Searching crystals of space group Fm-3m that contain bromine for a wanted shear modulus

Question: which of these 8 crystals of space group Fm-3m that contain bromine reaches a shear modulus of 13.7 GPa, within 0.3 GPa? We answer it with PET-OMat-S in UPET 0.3.1, one candidate per run. Here is the formation energy for each candidate, taken from earlier calculations.

| candidate | formation energy (eV/atom) |
|---|---|
| Cu6Br3N | 0.20 |
| Cs2CuPbBr6 | -1.23 |
| Li6VBr2Cl6 | -1.75 |
| K2CuPbBr6 | -1.15 |
| Li6VBr8 | -1.52 |
| Rb2CuPbBr6 | -1.19 |
| CsRbCd2Br6 | -1.36 |
| Rb2WBr6 | -1.21 |

We use a trend from earlier results. In crystals of space group Fm-3m that contain bromine, a higher formation energy usually comes with a lower shear modulus.

First we calculate Cu6Br3N. Its shear modulus is 5.7 GPa. The value is below the target. So the next crystal should have a lower formation energy. Rb2CuPbBr6 has -1.19 eV/atom, and it gives 7.5 GPa. The result is too low. Next comes a crystal with a lower formation energy. We take Li6VBr8 (-1.52 eV/atom) and get 13.5 GPa. This matches the target of 13.7 GPa. The search ends here.